Calculations with PBEsol in Quantum ESPRESSO 7.5 are used to find the strain along [0001] under uniaxial stress at which the density of GaN (wurtzite) comes to 6.24 g/cm³, within 0.01 g/cm³. The available runs cover -3.6, -2.4, -1.2 and 0 % and nothing in between.

Starting from 0 %, the calculation gives 6.11 g/cm³. The value so far is too low. Since stretching a crystal usually lowers its density, the next setting to try is -2.4 %, which gives 6.20 g/cm³. A straight line through the last two runs reaches the target at about -3.5 %. The nearest available setting is -3.6 %, which gives 6.24 g/cm³. This lies close enough to the target to end the search.